# Search over biaxial strain in the (100) plane for the effective hole mass of Ga3InSe4 (Cm)

Target: an effective hole mass of 0.34 mₑ for Ga3InSe4 (Cm), within 0.01 mₑ. Setting varied: biaxial strain in the (100) plane. Method: GLLB-SC in GPAW 26.7.0. The crystal structures were relaxed with r2SCAN+D3(BJ) before these calculations. Values are available at -1.6, -0.8, 0, +0.8 and +1.6 %. Other settings have no entries.

Run 1 is at 0 %. The result is 0.29 mₑ.

Too low. A single run gives no direction, so we try −0.8 %. The result is 0.32 mₑ.

Drawing a straight line through the last two results puts the target near −1.33 %. The closest setting we can use is −1.6 %. The result is 0.34 mₑ.

The result is within the tolerance, so no further run is needed.